The question for MnB2 (P6/mmm) is at which strain along [0001] under uniaxial stress its maximum instantaneous d-shell moment reaches 2.34 μB, within 0.01 μB. We answer it with PBEsol+DMFT calculations in w2dynamics 1.1.5 on the bands of Quantum ESPRESSO 7.5. We did not relax the structures with the same method. They had been relaxed with PBEsol before these calculations. The calculations assume a paramagnet at 600 K. The calculations can be done at -1.2, 0, +1.2 and +2.4 % and at no other settings.

Our first calculation was done at 0 %. It gives 2.32 μB.

This is too low. A single run says nothing about which way the value moves, so we tried +1.2 % as well and got 2.34 μB.

That result falls inside the tolerance, and the search ends after two runs.